### Determination of the biaxial strain in the (010) plane at which Ga2In3As2P3 (Imm2) attains a prescribed volume per atom

Calculations with LDA, performed with the unnamed code, are used to establish at which biaxial strain in the (010) plane the volume per atom of Ga2In3As2P3 (Imm2) comes to 23.81 Å³ within 0.05 Å³. The settings open to calculation are restricted to -1.5, -0.75, 0, +0.75 and +1.5 %.

The search is begun at -1.5 %, where 23.11 Å³ is obtained. Because the current result is too low and stretching a crystal usually gives it more volume, the search proceeds to -0.75 %. The value found there is 23.34 Å³. A straight line drawn through the last two points meets the target at about +0.78 %. The next run is carried out at the nearest available setting, +0.75 %, with the result 23.81 Å³. The target is thus met at +0.75 %, with 23.81 Å³, after three runs.